The aim was to find, among 9 films with (010) faces, a crystal whose density of states near the Fermi level equals 0.22 states/eV per atom to within 0.02 states/eV per atom. Each candidate was calculated in turn using PBE in GPAW 26.7.0.

For reference, the previously calculated mean nearest-neighbour distance of each candidate is given in the table.

| candidate | crystal structure | film | mean nearest-neighbour distance (Å) |
|---|---|---|---|
| NiPtSi2(010) | Pmn2_1 | 16.2 Å | 2.36 |
| NiPtGe2(010) | Pmc2_1 | 6.1 Å | 2.42 |
| Ba2Sc2Si2GePb(010) | – | 8 Å, Pb at the surface | 2.79 |
| Ba2Sc2AlSi2Ge(010) | – | 8 Å, Al at the surface | 2.77 |
| Ti2TaC3(010) | Immm | 6.6 Å | 2.14 |
| HfSi(010) | Pnma | 3.8 Å | 2.59 |
| CuAsS(010) | Pnma | 7.7 Å | 2.26 |
| GaAlSb2(010) | Cm | 8.2 Å | 2.77 |
| PdPtSi2(010) | P2_1/m | 7.1 Å | 2.40 |

The selection relied on a trend seen in earlier results for films with (010) faces, in which a larger mean nearest-neighbour distance usually accompanies a higher density of states near the Fermi level. The initial candidate was Ba2Sc2Si2GePb(010), whose density of states near the Fermi level came out at 0.78 states/eV per atom. The result lies above the target. The next candidate, CuAsS(010), has a smaller mean nearest-neighbour distance (2.26 Å) and gave 0.32 states/eV per atom. A linear estimate based on the two latest results puts the target near a mean nearest-neighbour distance of 2.14 Å. The nearest remaining candidate is Ti2TaC3(010), with 2.14 Å, which yielded 0.22 states/eV per atom. As the value lies within the tolerance, this is the crystal sought, found after three runs.